We want the number of layers that brings the minimum direct gap of In2SeS (P3m1) to 0.95 eV, allowing 0.05 eV either way. Calculations with PBE+D3(BJ) in VASP settle this. We can only run the calculation at 1, 2, 3 and 4 layers.

To begin with, we calculate at 1 layer and get 1.81 eV. A first run at the outermost setting gave a value that was too high. The only way to go from there is toward the other end, so we tried 2 layers next and got 1.24 eV. The last step went the right way but not far enough, so we go further, to 3 layers. That gives 0.98 eV. We have our answer: 3 layers, with a result of 0.98 eV. That took three runs.